### Sc3AlN4 (P2/m): biaxial strain in the (100) plane needed for a given volume per atom

The biaxial strain in the (100) plane is sought at which the volume per atom of Sc3AlN4 (P2/m) comes to 10.73 Å³, to within 0.02 Å³. Runs use PET-OMAD-S with UPET. Calculations are available only at -0.75, 0, +0.75 and +1.5 %.

The search begins at -0.75 % with a result of 10.38 Å³. The current result is too low, and stretching a crystal usually gives it more volume. The search therefore moves to 0 %. This gives 10.50 Å³. A linear estimate through the last two points gives about +1.44 %, so the next run is at +1.5 %. It yields 10.73 Å³. This is within the tolerance of the target, and the search ends after three runs.